Among 11 crystals of space group P4/mmm, the one with a Debye temperature of 344 K is to be found, to within 10 K. The candidates are calculated one at a time in UPET with PET-OMAD-S. Earlier calculations have provided the volume per atom of all candidates. They are collected in the following table.

\begin{tabular}{lr}
\hline
candidate & volume per atom (Å³) \\
\hline
Al2CoOs & 12.47 \\
ZrVC2 & 10.83 \\
ScAl2In & 18.53 \\
LuYTl6 & 25.42 \\
TaMo3 & 15.83 \\
TaW2Mo & 16.02 \\
LuYMg6 & 24.33 \\
LaScAs2 & 24.93 \\
RbZn4As3 & 21.73 \\
LiZnPt2 & 13.12 \\
CsCdIBr2 & 35.56 \\
\hline
\end{tabular}

From earlier results it is known that, for crystals of space group P4/mmm, the Debye temperature is mostly lower when the volume per atom is larger. This rule, which is limited to crystals of space group P4/mmm, is followed here.

1. The first candidate is CsCdIBr2, for which a Debye temperature of 166 K is obtained.
2. A smaller volume per atom should bring the value up, so LuYTl6 is chosen, with 25.42 Å³. Its result is 129 K.
3. For LuYTl6, the result moved away from the target rather than towards it. It can be seen that volume per atom is not the only thing that matters. The search is therefore carried on. A smaller volume per atom should bring the value up, so TaW2Mo is chosen, with 16.02 Å³. Its result is 314 K.
4. The next candidate is chosen with a straight line through the last two results, which meets the target at a volume per atom of about 14.50 Å³. This is closest to TaMo3 (15.83 Å³), which gives 348 K.

The crystal that was sought has thus been found.